Finding a crystal with a wanted effective electron mass among crystals that contain thallium

Which of 9 crystals that contain thallium has an effective electron mass of 0.51 mₑ, within 0.01 mₑ? We calculate the effective electron mass for one candidate at a time with LDA in GPAW. From earlier calculations, the candidates have these minimum direct gaps:

| candidate | minimum direct gap (eV) |
|---|---|
| GaTlF4 (I-4m2) | 4.089 |
| InTl2I3 (Cmmm) | 1.075 |
| TlBr (CsCl type) | 1.306 |
| NaTlF4 (R-3m) | 3.249 |
| Cs2TlBiF6 (Fm-3m) | 2.288 |
| CsTlCl3 (Fm-3m) | 1.110 |
| Tl2TeCl6 (Fm-3m) | 2.399 |
| KTlH4N2 (Pm) | 1.451 |
| TlI (CsCl type) | 1.545 |

In crystals that contain thallium, a larger minimum direct gap tends to come with a larger effective electron mass. Earlier results show this, and it steers the next pick. First comes CsTlCl3, with a result of 0.21 mₑ. The value is too low. Next comes GaTlF4, whose minimum direct gap is larger, at 4.089 eV. It gives 0.50 mₑ. So this crystal is the one. The search took two runs.